# Screening films with (11-20) faces for a target surface energy

Among 8 films with (11-20) faces, we look for a surface energy of 0.6 J/m². Anything within 0.1 J/m² will do. The surface energy comes from PBEsol calculations in VASP, done for one candidate after another.

Before we start, here is the mean nearest-neighbour distance of each candidate, taken from earlier calculations.

\begin{tabular}{lrrr}
\hline
candidate & crystal structure & film & mean nearest-neighbour distance (Å) \\
\hline
CoCuSi4(11-20) & R-3m & 7.7 Å & 2.30 \\
Ga2In3Sb2As3(11-20) & R3m & 6.5 Å & 2.58 \\
HfBe2(11-20) & P6/mmm & 5.7 Å & 2.31 \\
Al3GaO6(11-20) & R-3 & 9.7 Å & 1.82 \\
AlGaInN3(11-20) & P3m1 & 4.6 Å & 2.06 \\
AgAu2Sn(11-20) & P-6m2 & 8.4 Å & 2.73 \\
Al4AsP3(11-20) & R3m & 7.8 Å & 2.35 \\
NaNbO3(11-20) & R3c & 5.5 Å & 1.97 \\
\hline
\end{tabular}

We can use a trend seen in films with (11-20) faces. Those with a larger mean nearest-neighbour distance mostly have a lower surface energy. Our first calculation is for Al3GaO6(11-20). It gives 1.7 J/m². Since the value exceeds the target, the next candidate should have a larger mean nearest-neighbour distance. This is HfBe2(11-20), at 2.31 Å, which yields 2.7 J/m². HfBe2(11-20) did not behave as the rule of thumb predicts. Its result lies further from the target. So more than the mean nearest-neighbour distance is at play. On to the next step. Since the value exceeds the target, the next candidate should have a larger mean nearest-neighbour distance. This is AgAu2Sn(11-20), at 2.73 Å, which yields 0.5 J/m². This crystal meets the target, 0.6 J/m², and we stop after three runs.